The question addressed here is which of 10 crystals that contain indium has a maximum zone-centre phonon frequency without LO shift of 318.1 cm⁻¹, within 20.0 cm⁻¹. The maximum zone-centre phonon frequency without LO shift is calculated with MACE-MPA-0 in MACE for one candidate at a time. As a starting point, the table below collects the volume per atom of each candidate, as obtained in earlier calculations.

| candidate | volume per atom (Å³) |
|---|---|
| Li4GaIn2As (R-3m) | 17.91 |
| Y4ScInN6 (P-6m2) | 16.35 |
| Al4GaIn2P7 (Imm2) | 22.31 |
| In4SbAsP2 (P-4m2) | 29.56 |
| Mn2ZnIn8Cu (P422) | 21.06 |
| Mn2In8CuAg (P422) | 21.50 |
| Sc4In2BN7 (I4mm) | 11.66 |
| AlGa3In2N6 (Cm) | 12.84 |
| AlGa4InAs6 (Cm) | 24.58 |
| InN (zinc blende) | 16.21 |

Earlier results for crystals that contain indium show that those with a larger volume per atom mostly have a lower maximum zone-centre phonon frequency without LO shift, and this trend guides the choice of candidates. The first crystal calculated is AlGa3In2N6, which gives 703.8 cm⁻¹. The result is too high, so a candidate with a larger volume per atom is needed, and Mn2ZnIn8Cu, at 21.06 Å³, gives 176.9 cm⁻¹. A linear estimate from the two latest results gives a volume per atom of about 18.86 Å³ for the target, and Li4GaIn2As, which at 17.91 Å³ comes nearest among the remaining crystals, gives 319.9 cm⁻¹. The search therefore ends with this crystal, which matches the target of 318.1 cm⁻¹ after three runs.